The task is to find which of 14 crystals of space group P3m1 has a minimum direct gap of 3.22 eV, within 0.07 eV. We calculate the minimum direct gap for one candidate at a time with LDA in CP2K 2026.2. The table below lists the volume per atom of each candidate, taken from earlier calculations.

```
candidate    volume per atom (Å³)
SiGe11                      21.63
Si5PbC6                     11.12
Cd4Pb2Se3S3                 28.56
AlIn2AsP2                   24.03
Al3SbP2                     22.57
CaMg2BiAs                   25.48
Zn2CdS3                     20.47
MgCdSeS                     25.11
GaBSbP                      18.58
CuBiAsCl                    25.90
AlGa3P4                     19.79
Zn6SeS5                     19.21
Zn2Sn2SeS3                  25.07
ScAlN2                      11.91
```

The choice is guided by what earlier results show for crystals of space group P3m1: where the volume per atom is larger, the minimum direct gap is mostly smaller.

We start with Cd4Pb2Se3S3, which gives 0.93 eV. Since the result is too low, the next candidate should have a smaller volume per atom. We take ScAlN2 (11.91 Å³) and get 3.26 eV. This is the crystal we were looking for, so the search stops here.